Calculations with PBEsol, run in GPAW, can tell us at which biaxial strain in the (100) plane the in-plane stress of NbAs (I4_1md) comes to −3.897 GPa, within a tolerance of 0.800 GPa. Only the following settings can be computed: -3, -1.5, +1.5 and +3 %.

We begin at +3 %, which gives 7.013 GPa. With the current result too high, physics offers a clear hint: more stretching needs more tensile stress. Following that hint, the search moves to +1.5 %, which gives 3.678 GPa. The last two points, joined by a straight line, suggest about −1.9 %. So the next run is at −1.5 %, the nearest setting, with a result of −3.826 GPa. The value now falls within the accepted range around the target, so the search is complete after three runs.